Our goal was an in-plane stress of -4.6 GPa, within 0.5 GPa, for Ca2GeO4 (I4/mmm). The question was which biaxial strain in the (001) plane gave this, and we found out by calculation with LDA in VASP 6.6.1. We could only run calculations at -1.5, -0.75, +0.75 and +1.5 %, so we limited the search to these settings.

We started at -0.75 % and got -2.3 GPa. At this point the value was too high. We knew that more stretching needs more tensile stress, so we chose -1.5 % as the next setting, on the side that this pointed to. It gave -4.9 GPa.

That result fell within the tolerance of the target, and we ended the search after two runs. Between the runs, an interpolation gave about -1.413 % as the setting for exactly -4.6 GPa.